## Screening crystals of space group P3m1 that contain carbon by formation energy

The search covers 12 crystals of space group P3m1 that contain carbon. The goal is a formation energy of -0.5379 eV/atom within 0.0500 eV/atom, calculated for each candidate in turn with PBE in SIESTA.

We start from known values. The next table gives the volume per atom of each candidate from earlier work.

| candidate | volume per atom (Å³) |
|---|---|
| WMoCO | 12.334 |
| NbW3CN3 | 10.628 |
| TaW3CN3 | 10.621 |
| VSi5C6 | 10.861 |
| HfSnPbC | 22.285 |
| Ge4SnC3 | 16.575 |
| Cr3Al2WC2 | 11.786 |
| Ge4PbC3 | 17.325 |
| VW3CN3 | 10.087 |
| SiC | 10.627 |
| TiWC | 12.684 |
| TiTaNbC3 | 10.954 |

The choice follows a trend from earlier results for crystals of space group P3m1 that contain carbon. Where the volume per atom is larger, the formation energy is mostly higher as well.

1. The first candidate is NbW3CN3, and its formation energy comes out as -0.4861 eV/atom.
2. To bring the value down, you take VW3CN3, with a smaller volume per atom (10.087 Å³), and obtain -0.4967 eV/atom.

That matches the target of -0.5379 eV/atom, and the search ends after two runs.